**Locating a wanted effective hole mass among crystals that contain indium**

The task is to find which of 10 crystals that contain indium has an effective hole mass of 0.18 mₑ, to within 0.02 mₑ. Calculations with PBEsol in the unnamed plane-wave code give the effective hole mass of one candidate at a time. The following table reports the band gap of each candidate as known from earlier calculations.

| candidate | band gap (eV) |
|---|---|
| AlGa2In3P6 (C222) | 1.154 |
| Ga4In3P7 (R3m) | 0.757 |
| Al3InAs2P2 (C2) | 1.459 |
| Al2In3P5 (I-4m2) | 1.208 |
| Al3In3Sb5As (Pmm2) | 0.360 |
| Sc2AlIn2N5 (R3m) | 1.737 |
| Y2ScInN4 (C2/m) | 0.876 |
| GaInS2 (Pmn2_1) | 1.325 |
| Al3InSb3As (R3m) | 0.511 |
| Ga3InB2P6 (C2) | 0.890 |

The search draws on a trend among crystals that contain indium: in earlier results, those with a larger band gap mostly show a larger effective hole mass. The search starts with Al3In3Sb5As, whose effective hole mass comes out at 0.08 mₑ. Too low, so we pick a crystal with a larger band gap. The choice is Ga4In3P7, at 0.757 eV, which gives 0.18 mₑ. With this result, the search has found the crystal it looks for.